We look for the share of O replaced by F at which the distance to the site's neighbours of RhO2 (rutile) reaches 1.9592 Å within 0.0080 Å, and answer this with PBEsol calculations in VASP 6.6.1. The available settings are 0, 6.25, 12.5 and 25 %, and no others.

The search begins at 25 %, where the result is 2.1075 Å. A first result above the target at the outermost setting leaves only one direction open. The search therefore turns to 6.25 % and finds 2.0547 Å. The direction is right, but the step is too short. At 0 %, further along, the result is 1.9552 Å. With this value inside the tolerance, no further run is needed.